# Searching crystals of three elements for a target heat capacity at 300 K

The task is to find which of 9 crystals of three elements has a heat capacity at 300 K of 20.15 J/(K·mol of atoms), within 0.20 J/(K·mol of atoms). The heat capacity at 300 K is calculated for one candidate at a time, with PBEsol in VASP 6.6.1.

The table below gives the known mean atomic mass of each candidate.

<table>
<tr><th>candidate</th><th>structure</th><th>mean atomic mass (u)</th></tr>
<tr><td>MgSnAs2</td><td>I-42d</td><td>73</td></tr>
<tr><td>CaWO4</td><td>I4_1/amd</td><td>48</td></tr>
<tr><td>Li2GaIr</td><td>F-43m</td><td>69</td></tr>
<tr><td>KAuSe</td><td>Cmcm</td><td>105</td></tr>
<tr><td>ScAl2N3</td><td>P3m1</td><td>23</td></tr>
<tr><td>Y4Cd3Hg</td><td>Im-3m</td><td>112</td></tr>
<tr><td>Sc4SN3</td><td>Pm-3m</td><td>32</td></tr>
<tr><td>ZrTiC</td><td>R3m</td><td>50</td></tr>
<tr><td>CuBTe2</td><td>I-42d</td><td>82</td></tr>
</table>

Among crystals of three elements, a higher mean atomic mass mostly goes with a higher heat capacity at 300 K. Earlier results show this. The choice of candidate follows from it.

1. A first calculation for Li2GaIr gives 21.94 J/(K·mol of atoms).
2. The result is too high. Next comes ZrTiC, with a lower mean atomic mass of 50 u. Its value is 20.23 J/(K·mol of atoms).

This crystal is the one sought. The search ends.